The aim is to find the share of Ge replaced by Ti at which GeO2 (P3_221) has a mean nearest-neighbour distance of 1.7841 Å, to within 0.0030 Å. Calculations use PBE in VASP. Only the settings 0, 33.3, 66.7 and 100 % can be used.

First run: 33.3 %, giving 1.7670 Å.

This lies below the target. A second setting, 0 %, is tried to find the direction. The result is 1.7656 Å.

Wrong direction. The next setting is 100 %, on the other side, which gives 1.8216 Å.

The target is bracketed by 33.3 % and 100 %. A run at 66.7 %, in between, gives 1.7840 Å.

The target is met within the tolerance, and the search is complete.

The exact target of 1.7841 Å lies at about 66.8 %, by interpolation between runs.